# Search over pressure for a set lattice parameter a of Sc3GaN4 (Pmm2)

The lattice parameter a of Sc3GaN4 (Pmm2) should come to 3.57 Å (tolerance 0.01 Å). The pressure is varied, and each setting is calculated with SevenNet-l3i5 in SevenNet. We can set up runs at 0, 2, 4 and 8 GPa and at no other setting.

The first setting tried is 0 GPa, which gives 3.64 Å. Current value too high. As pressure usually shortens the lattice parameters, 2 GPa is the setting to try now. It gives 3.62 Å. Drawing a straight line through the two latest results points to roughly 7.0 GPa. At 8 GPa, the nearest setting, the value is 3.57 Å. Close enough to 3.57 Å. Stopped after three runs.